# Finding the biaxial strain in the (100) plane at which GaInSbP (Pmm2) reaches a target mean nearest-neighbour distance

To answer at which biaxial strain in the (100) plane the mean nearest-neighbour distance of GaInSbP (Pmm2) reaches 2.5714 Å within 0.0030 Å, runs with PBE in VASP 6.6.1 are carried out. Only the settings -2.4, -1.2, 0, +1.2 and +2.4 % were available for the runs.

A first run is made at 0 % and gives 2.5588 Å.

It is known that stretching a crystal usually moves its atoms apart. With the present value too low, the next run therefore uses +1.2 %, which yields 2.5724 Å.

Since this result is close enough to the target of 2.5714 Å, the search ends.